The aim is to find the share of Sc replaced by Al at which Sc5InN6 (C2/m) attains a lattice parameter b of 4.3381 Å, to within 0.0090 Å. Calculations with PET-MAD-S 1.6 in UPET provide the answer. We restrict the runs to 0, 40, 60, 80 and 100 %, and no intermediate settings are computed.

Starting at 0 %, we find 4.5187 Å.

With the first run at the edge of the range and its value too high, every remaining candidate lies on one side. The search turns to 60 % and obtains 4.3418 Å.

This is within the tolerance of the target value, so the search ends.